### Setting the in-plane stress of Ba2ZrTiO6 (Fm-3m) by biaxial strain in the (001) plane

Sought here is the biaxial strain in the (001) plane at which Ba2ZrTiO6 (Fm-3m) attains an in-plane stress of -4.154 GPa, within 0.700 GPa, as calculated with PBEsol in the unnamed code. Calculations can only be run at -2, -1, +1 and +2 %.

Starting at -2 %, the calculation yields -8.007 GPa. Because more stretching needs more tensile stress, a value that is too low calls for a move toward -1 %. The run there gives -3.783 GPa.

Since the result falls within the tolerance of the target, the search ends. For exactly -4.154 GPa, interpolation between the runs suggests a setting of about -1.09 %.